Target: a band gap of 2.186 eV ± 0.010 eV for ZrTi3O8 (C222). Setting varied: strain along [001] under uniaxial stress. Method: PBEsol, run in Quantum ESPRESSO 7.5. Only the settings -3, -1.5, 0, +1.5 and +3 % are available for runs.

At 0 % the first run gives 2.262 eV.

The value is above the target, but one run cannot show the direction. At +3 % the result is 2.163 eV.

With the target between the results at 0 % and +3 %, the next setting is +1.5 %, giving 2.215 eV.

No setting meets the target. +1.5 % and +3 % are neighbours whose results bracket 2.186 eV, but neither lies within the tolerance. The closer is +3 %, with 2.163 eV. A straight line between the two reaches 2.186 eV at about +2.3 %.